At which biaxial strain in the (0001) plane does Zn3CdTe4 (P3m1) attain a strain normal to the plane of 0.679 %, to within 0.100 %? This was determined from PBEsol calculations performed with VASP. Calculations are available only at the following settings: -2.4, -1.2, +1.2 and +2.4 %.

We began at +2.4 %, which yields -1.396 %. It is known that a crystal that is stretched in a plane usually gets thinner across it. As the value so far was too low, the search moved to +1.2 %, where the result was -0.704 %. From a linear estimate based on the last two runs, the target should be reached near -1.2 %. The run at -1.2 %, the nearest available setting, gives 0.724 %. The result is within the tolerance, so no further runs were required.